Which of the crystals of space group Pa-3 reaches the wanted transverse speed of sound

Which of 9 crystals of space group Pa-3 reaches a transverse speed of sound of 2.0 km/s, within 0.1 km/s? To answer this, the transverse speed of sound is computed with PET-OMat-S+D3(BJ) in UPET for one candidate at a time.

The table below gives the mean atomic mass of each candidate, which is available before the search begins.

```
candidate  mean atomic mass (u)
AlAs                         51
CaTe2                        98
LuHO2                        52
InAs                         95
MgTe2                        93
TlHO2                        59
SrTe2                       114
GaAs                         72
AlHO2                        15
```

Among crystals of space group Pa-3, earlier results show that those with a higher mean atomic mass mostly have a lower transverse speed of sound. This guides the choice of the next candidate.

For AlHO2, the first crystal calculated, the transverse speed of sound is 6.3 km/s. Since the result lies above the target, a crystal with a higher mean atomic mass is taken next: CaTe2, at 98 u, which gives 1.5 km/s. A linear estimate based on the last two results points to a mean atomic mass of about 89 u, so MgTe2, whose mean atomic mass of 93 u is nearest among those left, is calculated next. It gives 2.2 km/s. With the last result too high, InAs is chosen next for its higher mean atomic mass of 95 u. Its calculation gives 2.0 km/s. With this value the crystal meets the requirement, and no further candidates need to be calculated.